Crystals of space group Pm-3m: locating a crystal with a chosen density

This search covers 9 crystals of space group Pm-3m. We seek a density of 13.5 g/cm³ within 0.2 g/cm³. Each candidate is calculated in turn with PBE in Quantum ESPRESSO.

We already know the mean atomic mass of all candidates. The table shows it.

```
candidate  mean atomic mass (u)
Ca3PbF8                    40.0
Ba3PbF8                    64.3
Sr3PbF8                    51.8
ZnFe3C                     49.0
Mg3SnO                     41.5
Na4HCl3                    24.9
Sc3InC                     52.3
Hf4CN3                     96.0
Li8SeO3                    15.2
```

In earlier results for crystals of space group Pm-3m, a higher density mostly comes with a higher mean atomic mass. Candidates are chosen with this in mind. We start with Mg3SnO. It gives 4.1 g/cm³. Since the value is too low, we try Hf4CN3. Its mean atomic mass of 96.0 u is higher. The result is 13.4 g/cm³. This crystal is the one sought, and the search stops.